Among 10 crystals of space group R3m, we look for a band gap of 3.419 eV. Anything within 0.100 eV will do. The band gap comes from PBE0@PBE calculations in GPAW, done for one candidate after another. The crystal structures were relaxed beforehand, with PBE+D3(BJ). The table below lists the mean atomic mass of each candidate. These values are already known.

| candidate | mean atomic mass (u) |
|---|---|
| LiAsNF | 29 |
| LiNO3 | 14 |
| RbNaBr2O8 | 33 |
| RbNaCl2O8 | 26 |
| CaMgPI | 56 |
| Al2SeS | 41 |
| In2PI | 97 |
| RbNaI2O8 | 41 |
| Mg2PBr | 40 |
| InBiSe3 | 112 |

For crystals of space group R3m, past results show a trend. When the mean atomic mass is higher, the band gap is mostly smaller. We let this guide the search.

Candidate one is RbNaBr2O8, with a result of 5.056 eV. Above the target, so the next candidate should have a higher mean atomic mass. CaMgPI, at 56 u, gives 3.380 eV. This crystal meets the target, 3.419 eV, and we stop after two runs.